This brief records a search for the biaxial strain in its plane that brings the band gap of ZrHfSe4 (single layer) to 0.485 eV, to within 0.010 eV, using PBEsol as implemented in Quantum ESPRESSO. The runs were restricted to 0, +0.8, +1.6 and +2.4 %, and no other settings can be evaluated.

The search begins at 0 %, which gives 0.386 eV. An extreme setting was used for the first run, and the resulting value fell short of the target. The remaining settings all lie on one side of it. Of these, +1.6 % came next and gave 0.584 eV. The straight line through the previous two results meets the target at about +0.80 %. Taking the nearest available setting, +0.8 %, the value obtained is 0.487 eV. The value is sufficiently close to the target of 0.485 eV, and the search is complete after three runs.